The goal is to find the strain along [010] under uniaxial stress at which the mean nearest-neighbour distance of FeSe2 (Pnnm) comes to 2.3435 Å, give or take 0.0020 Å. The tool for this is PET-OMat-S, run in UPET. The calculations could be run only at -1.2, 0, +1.2 and +2.4 %.

A first run at +2.4 % returns 2.3786 Å. So far the value is too high. Physics tells us that stretching a crystal usually moves its atoms apart. That points the search toward +1.2 %. The run there gives 2.3782 Å. The change went the right way without arriving. So the next run moves on to 0 %. It returns 2.3630 Å. Following a straight line through the last two points leads to about -1.5 %. The nearest setting on offer is -1.2 %, and it yields 2.3445 Å. That is within the tolerance, so the search ends here.